At which biaxial strain in its plane does the mean nearest-neighbour distance of ZrHf2TiBr4N4 (single layer) reach 2.2542 Å, within 0.0010 Å? We answer this with a series of LDA calculations in GPAW 26.7.0. Because the runs could be performed only at 0, +0.75, +1.5 and +2.25 %, the search for the wanted value is restricted to these settings.

The first run, at +1.5 %, gives 2.2603 Å. The value so far was too high. Because stretching a crystal usually moves its atoms apart, the next run used 0 %, which gave 2.2462 Å. The straight line through the two latest points crosses the target at about +0.85 %, and the nearest available setting, +0.75 %, yields 2.2536 Å. The value is therefore acceptable, and the search concludes after three runs in total.